Search over share of Si replaced by Ge for Mg2Si (antifluorite). Goal: maximum zone-centre vibration frequency = 325.99 cm⁻¹ within 0.50 cm⁻¹. Runs: PBEsol, VASP. Runs are available only at 0, 25, 50 and 75 %.

First run at 50 % gives 327.65 cm⁻¹.

High by more than the tolerance. Second point at 75 %: 325.91 cm⁻¹.

This is within the tolerance around the target of 325.99 cm⁻¹, so the search ends here after two runs.

Interpolation between the bracketing runs gives about 73.9 % for 325.99 cm⁻¹.